Using PBE in VASP 6.6.1, we calculate the band gap of one candidate at a time, looking among 12 crystals of space group Pc that contain nitrogen for one that gives 1.662 eV within 0.090 eV.

Here is the mean atomic mass of each candidate, known before the search begins.

| candidate | mean atomic mass (u) |
|---|---|
| MgZnSi2N4 | 25 |
| Ta2PN2Cl | 76 |
| Nb2AsN | 69 |
| AlGa2InAs2N2 | 57 |
| Ga3AlN4 | 37 |
| Ga3InN4 | 48 |
| TaNbN2 | 75 |
| Mg2GeSnN4 | 37 |
| YGa3N4 | 44 |
| AlGaSbN | 58 |
| Cd2SiGeN4 | 48 |
| AlGaAsN | 46 |

For crystals of space group Pc that contain nitrogen, earlier results suggest that a higher mean atomic mass usually goes with a smaller band gap. This helps us decide which candidate to try. Our first calculation is for AlGaAsN, with a result of 0.000 eV. The result is below the target. Following the rule of thumb, we move to a lower mean atomic mass and choose MgZnSi2N4 (25 u), which gives 3.366 eV. We are above the target, so we go to Ga3AlN4, whose mean atomic mass of 37 u is higher. This gives 2.254 eV. From a linear estimate through the last two points, the target lay near a mean atomic mass of 43 u. The nearest candidate left was YGa3N4, with 44 u. Its result was 1.720 eV. We are now close enough to the target of 1.662 eV, and this crystal is the one we wanted.